Which pressure gives Ca2Zn3O5 (Immm) a lattice parameter b of 4.131 Å, within 0.009 Å? This is found by calculation, with PBE in VASP 6.6.1. The available settings are 0, 4, 8 and 16 GPa, and no others.

A first run is made at 0 GPa. It gives 4.243 Å.

8 GPa is tried next because the value so far is too high and pressure usually shortens the lattice parameters. The result is 4.134 Å.

That meets the target of 4.131 Å within the tolerance, so no further runs are needed.